## Tuning the volume per atom of Fe3CoNi5Pt3 (Pmm2) by biaxial strain in the (001) plane

To find the biaxial strain in the (001) plane that gives Fe3CoNi5Pt3 (Pmm2) a volume per atom of 12.266 Å³ (within 0.010 Å³), we ran a series of SevenNet-l3i5 calculations in SevenNet. For this question, the choice is limited to -2.25, -1.5, -0.75 and 0 %, since those are the only settings at which runs are possible.

Run 1 is at 0 % and yields 12.494 Å³. The current value is too high, and stretching a crystal usually gives it more volume. This points to -0.75 % as the next setting. The run gives 12.425 Å³. The last two runs suggest, by a straight line, a setting of about -2.48 %. At -2.25 %, the closest available, the result is 12.268 Å³. That result is close enough to the target, and the search ends.